## Finding the biaxial strain in the (001) plane that gives ZrTiPb2O6 (P4mm) a target minimum direct gap

This page tracks a search for the biaxial strain in the (001) plane that brings the minimum direct gap of ZrTiPb2O6 (P4mm) to 1.86 eV within 0.01 eV, with each run done in Quantum ESPRESSO at the PBEsol level. The settings open to us are 0, +0.8, +1.6 and +2.4 %, and no runs are possible in between.

At 0 %, the first calculation yields 2.05 eV. The first run used the setting at the very end of the range, and its result came out too high. That leaves only the settings on one side of it, so the next run used +0.8 %, which gave 1.97 eV.

Fitting a straight line through the two most recent results gives about +1.90 %, and the nearest setting, +1.6 %, yields 1.91 eV. Drawing a straight line through the last two results puts the target near +2.27 %, so we run at +2.4 %, the closest setting available, and get 1.86 eV. This meets the tolerance, and the search is finished.